Search for a target mean nearest-neighbour distance among crystals that contain scandium

The mean nearest-neighbour distance of 13 crystals that contain scandium is calculated one candidate at a time, with PBEsol in Quantum ESPRESSO, until one comes within 0.0200 Å of 2.2388 Å. The table below lists each candidate together with its mean atomic mass, which is already known.

```
candidate	structure	mean atomic mass (u)
Sc2InN3	P4/mmm	41.13
Sc5FeN6	P-3m1	30.39
Y3Sc6GaN10	Amm2	37.31
Sc2ZnCuSi4	P-4m2	41.40
MgScS2I	I-4m2	52.06
Ba2ScTiO6	Fm-3m	46.35
Sc4AlInN6	Pm	33.81
Sc3Al2InN6	P3m1	32.31
CuScO2	P6_3/mmc	35.12
YSc2InN4	Cm	43.71
YSc2AlN4	P2/m	32.73
LaSc2S3	Immm	54.17
Y2Sc3Al2N7	R3m	33.19
```

For crystals that contain scandium, a higher mean atomic mass has in earlier results usually been accompanied by a larger mean nearest-neighbour distance. The next candidate was selected accordingly. The first candidate is Sc2ZnCuSi4, with a calculated mean nearest-neighbour distance of 2.5771 Å. Since the result is too high, Sc5FeN6 is chosen next for its lower mean atomic mass of 30.39 u. Its calculated value is 2.1699 Å. From the last two results, a linear estimate gives a mean atomic mass of roughly 32.25 u. The nearest remaining candidate, Sc3Al2InN6, has 32.31 u and gives 2.0037 Å. The result for Sc3Al2InN6 moved away from the target, contrary to the rule of thumb, so the mean atomic mass does not alone determine the outcome. The search continues. Since the result is too low, Sc2InN3 is chosen next for its higher mean atomic mass of 41.13 u. Its calculated value is 2.2332 Å. As the result lies within the tolerance, the search ended with this crystal.